The question here is simple: which biaxial strain in the (001) plane gives MgZnAl4O8 (F-43m) a minimum direct gap of 6.04 eV, to within 0.02 eV? We answer it step by step with HSE06@PBE calculations in GPAW 26.7.0. Before these calculations, the crystal structures were relaxed with a different method, PBE. We are limited to a fixed set of settings here, namely 0, +1.2, +2.4 and +3.6 %, so no other values can be chosen.

Our first calculation is at 0 %. The result is 6.14 eV.

Our first run sat at one end of the range of settings, and the value it gave was too high. The only way forward is towards the other end, so we try +1.2 % next and obtain 6.03 eV.

This is within the tolerance, so the search ends here.